The aim is to find the biaxial strain in the (010) plane at which AlGaIn2N4 (Pm) has a minimum direct gap of 2.040 eV, to within 0.020 eV. The runs use PBE0@PBE in GPAW 26.7.0. All structures had been relaxed with PBE before these calculations. Only a fixed set of settings can be run here: 0, +1, +2 and +3 %.

We start at +1 % and get 2.360 eV. The value is above the target. To see which way the setting acts, we try +2 % and get 2.207 eV.

The last two runs, joined by a straight line, point to about +3.1 %. So the next run is at +3 %, the nearest setting available, and it gives 2.049 eV. This meets the target, and we stop.

The table below lists every run so far, earliest first.

```
strain (%),minimum direct gap (eV)
1,2.360
2,2.207
3,2.049
```